Among 10 crystals of space group Pmma, one with a volume per atom of 12.04 Å³ (tolerance 0.20 Å³) is sought. The volume per atom is calculated candidate by candidate using LDA in VASP 6.6.1. Known values of mean atomic mass for the candidates are as follows.

```
candidate  mean atomic mass (u)
ZrHfTa2W2                166.55
SrCaSn2O6                 46.11
SiSn                      73.40
TiTaSi4                   56.86
CoW                      121.39
TaNbSi4                   64.37
BaSrTi2O6                 41.67
HfTi3Si4                  54.30
HfTaSi4                   78.63
TiCu                      55.71
```

Candidates are picked using a trend seen in earlier results for crystals of space group Pmma, where a higher mean atomic mass mostly goes with a larger volume per atom. TaNbSi4 is tried first and gives 14.58 Å³. The result exceeds the target, so a crystal with a lower mean atomic mass is needed. SrCaSn2O6, with 46.11 u, gives 12.59 Å³. Since this lies above the target, the next candidate is BaSrTi2O6, with a lower mean atomic mass of 41.67 u. It gives 11.96 Å³. This is the crystal being sought, so the search ends here.